## Share of P replaced by Ge needed for a chosen lattice parameter a in GaP (zinc blende)

For GaP (zinc blende), I need the share of P replaced by Ge that brings the lattice parameter a to 5.4511 Å, within 0.0030 Å. The runs use PBEsol in VASP. My choice is limited to 0, 6.25, 12.5 and 25 %.

I begin with 25 % and get 5.5010 Å. Since the first run sat at an extreme setting and gave too high a value, only one direction is left to search. The next run used 12.5 %. It gave 5.4665 Å. From a straight line through the last two runs: about 6.9 %. Next run at 6.25 %, the closest I can use. Result: 5.4509 Å. This is close enough to 5.4511 Å. The search ends after three runs.